For Ti3V3Al2C4 (P3m1), the shear strain between [0001] and [1-100] is sought at which the mean nearest-neighbour distance amounts to 2.1704 Å, with a tolerance of 0.0006 Å. Calculations with PBE in VASP 6.6.1 serve to find it. The settings open to calculation are restricted to 0, +0.75, +1.5 and +2.25 %.

The search is begun at 0 %, where 2.1836 Å is obtained. The first run was made at the outermost setting available, and the value it gave lies above the target. Only settings on one side therefore remain, and the next run is made at +1.5 %, which gives 2.1752 Å. A straight line through the last two runs reaches the target at about +2.36 %. The nearest available setting is +2.25 %, which gives 2.1707 Å. This is within the tolerance, and the search ends.